## Finding the pressure that gives SnC5N8 (I-4) a target band gap

For SnC5N8 (I-4), the pressure giving a band gap of 1.112 eV within 0.006 eV is sought through PBE calculations in SIESTA. Geometry relaxation had been carried out with PBEsol before these calculations. We considered exclusively the values 0, 3, 6 and 9 GPa.

Starting from 0 GPa, the result is 1.070 eV. With the first run at an extreme setting falling short of the target, the search continues only toward the remaining side. At 6 GPa, the value is 1.151 eV. Following a straight line through the latest pair of runs points to roughly 3.1 GPa. The calculation at 3 GPa returns 1.112 eV. The result agrees with the target of 1.112 eV within the tolerance, and the search is complete.

The complete sequence of calculations is summarized in the following table, in order of execution.

```
pressure (GPa),band gap (eV)
0,1.070
6,1.151
3,1.112
```